It is to be found which of 11 crystals of four elements reaches a density of 6.51 g/cm³ to within 0.20 g/cm³. For this, PET-OMat-S calculations in UPET are run on one candidate at a time.

For all candidates, the mean atomic mass is known in advance. The values are given in the following table.

| candidate | structure | mean atomic mass (u) |
|---|---|---|
| Mn2Al4GaNi | Pmmm | 43.28 |
| Mn2CoAuSb2 | R3m | 101.55 |
| Al3InAg4Se8 | C2 | 78.69 |
| K4HgAsP | R3m | 66.13 |
| HfTi2MoO8 | Cmm2 | 41.51 |
| VAuGeC | R3m | 83.14 |
| Zr2Ru3MoSi3 | Amm2 | 73.98 |
| CoNi2WSi8 | P4mm | 48.74 |
| Ce2Al2SiGe | Imm2 | 72.49 |
| TiCoCuPt | P4mm | 91.36 |
| HfSeSN2 | I-4m2 | 63.51 |

For crystals of four elements, it is known from earlier results that a higher mean atomic mass mostly goes with a higher density. Candidates are chosen with this in mind.

A first calculation was made for TiCoCuPt, giving 11.29 g/cm³. Since the result was too high, CoNi2WSi8 was chosen next for its lower mean atomic mass of 48.74 u. A value of 5.88 g/cm³ was obtained. The value is too low. The search moves to a higher mean atomic mass. For HfSeSN2, with 63.51 u, the result is 6.65 g/cm³. This crystal is therefore taken to be the one sought, and the search is concluded after three runs.